**Screening crystals of three elements for a given band gap**

I search 15 crystals of three elements for a band gap of 6.11 eV ± 0.10 eV, calculating one candidate after another with PBE0 in VASP 6.6.1. I used structures that had already been relaxed with r2SCAN. The mean atomic mass is already known for each candidate, as listed below.

```
candidate	mean atomic mass (u)
Y3InO6 (Pc)	48
K2SeBr6 (Fm-3m)	71
Zn7Se3S4 (R3m)	59
MgHfO3 (P4mm)	50
SrBi2O6 (P-31m)	67
La4PtO8 (Cmmm)	68
VCdO3 (Cmcm)	42
Ti2SnO6 (C2)	34
MgZnO2 (Pm)	30
GaAsS4 (I-4)	45
CrAgO2 (R-3m)	48
Mg2TeSe (R3m)	64
GaAgTe2 (I-42d)	108
CaSnO3 (cubic perovskite)	41
Al2AsP (P3m1)	40
```

Within crystals of three elements, earlier results link a higher mean atomic mass to a smaller band gap in most cases. I let this steer the search. My first run is for Zn7Se3S4. The band gap is 3.24 eV. Below the target, so the next candidate should have a lower mean atomic mass. Ti2SnO6, at 34 u, gives 6.08 eV. At 6.08 eV, Ti2SnO6 meets the target of 6.11 eV, after two runs.